What biaxial strain in its plane brings the band gap of PbI2 (single layer) to a target value

Here the goal is a band gap of 2.70 eV for PbI2 (single layer), within 0.01 eV, and the setting to vary is biaxial strain in its plane. All runs use TPSS in VASP. The available runs are at -1, 0, +1 and +2 %, and computing at any other setting was not possible.

The first run, at 0 %, gives 2.67 eV. The result falls short, but one point can't tell which way to move. At +2 %, the second run gives 2.58 eV.

From a linear estimate through the last two runs, the target should be near -0.7 %. The closest available setting, -1 %, gives 2.70 eV. With that, the target is met within tolerance and no further runs are needed.